Looking for a target volume per atom among crystals of space group P3m1

Goal: among 12 crystals of space group P3m1, find one whose volume per atom is 28.09 Å³, allowing 0.70 Å³ either way. We run PBE in the unnamed code for one candidate at a time. The table below gives the mean atomic mass of each candidate, which is known beforehand.

| candidate | mean atomic mass (u) |
|---|---|
| Si2SnPb5 | 151.36 |
| Al2B2AsPN2 | 26.19 |
| GaB2Sb2As | 68.30 |
| Cd4Hg2TeS5 | 94.89 |
| MgS | 28.18 |
| PdPtSnBi | 157.30 |
| MgCdS2 | 50.21 |
| Y2Al3BN6 | 29.47 |
| Hg3SeS2 | 124.14 |
| MgCd2SnO4 | 53.98 |
| TiSiC2 | 24.99 |
| ScBN2 | 20.95 |

Earlier results for crystals of space group P3m1 show that those with a higher mean atomic mass mostly have a larger volume per atom. We use that to pick the next candidate. Our first calculation is for Y2Al3BN6. The result is 12.29 Å³. Since that falls short, we go for a higher mean atomic mass. Hg3SeS2, with a mean atomic mass of 124.14 u, gives 28.12 Å³. The result falls inside the tolerance, so this crystal is the one we were after.